Matching a wanted density of states near the Fermi level within crystals that contain molybdenum

The task is to pick out, from 11 crystals that contain molybdenum, one with a density of states near the Fermi level of 0.738 states/eV per atom within 0.020 states/eV per atom. The candidates are calculated singly with AM05 in Quantum ESPRESSO 7.5.

From previous calculations we know the volume per atom for every candidate. Here they are:

| candidate | structure | volume per atom (Å³) |
|---|---|---|
| TaMoAsC | P3m1 | 13.293 |
| TaMoCN | P3m1 | 10.462 |
| MoSiC2 | P-4m2 | 11.598 |
| NbMoCN | P3m1 | 10.461 |
| MoN | P6_3/mmc | 9.763 |
| Nb3MoN4 | P-6m2 | 10.255 |
| TaMoCO | P3m1 | 10.680 |
| NbRuMo2 | P4/mmm | 15.309 |
| TaMoCS | P3m1 | 12.505 |
| AlMo3 | Pm-3n | 14.838 |
| BaMoO3 | cubic perovskite | 12.904 |

Earlier results for crystals that contain molybdenum show that those with a larger volume per atom mostly have a higher density of states near the Fermi level. We use this to guide the choice. We began with BaMoO3, whose density of states near the Fermi level comes out at 0.365 states/eV per atom. The result is below the target, so the next pick has a larger volume per atom. That is NbRuMo2, with 15.309 Å³, and it gives 1.017 states/eV per atom. Drawing a straight line through the two latest results, the target should sit at a volume per atom of roughly 14.280 Å³. Among those left, AlMo3 is nearest at 14.838 Å³. Its result is 0.420 states/eV per atom. We are stopping the search at this point. Based on what we have computed and on the rule we followed, the wanted volume per atom lies somewhere between 14.838 Å³ and 15.309 Å³. None of the candidates still untried sits in that interval. For the record, NbRuMo2's value of 1.017 states/eV per atom was the closest we got.